### Matching a required volume per atom of Bi (Cmce) through the biaxial strain in the (001) plane

The question was at which biaxial strain in the (001) plane Bi (Cmce) would have a volume per atom of 32.22 Å³, to within 0.03 Å³. Calculations with PET-OMat-S in UPET were used to answer it. For this question, the available settings were -1, -0.5, 0, +0.5 and +1 %, and each run used one of these values.

The first setting tried was 0 %, and the result was 32.37 Å³.

At this point the value was too high. From physics, stretching a crystal usually gives it more volume. Following this, -1 % was run next and gave 32.11 Å³.

A straight line through the last two runs reached the target at about -0.58 %. The nearest available setting was -0.5 %, which gave 32.23 Å³.

This result was close enough to the target of 32.22 Å³, and the search was stopped after three runs.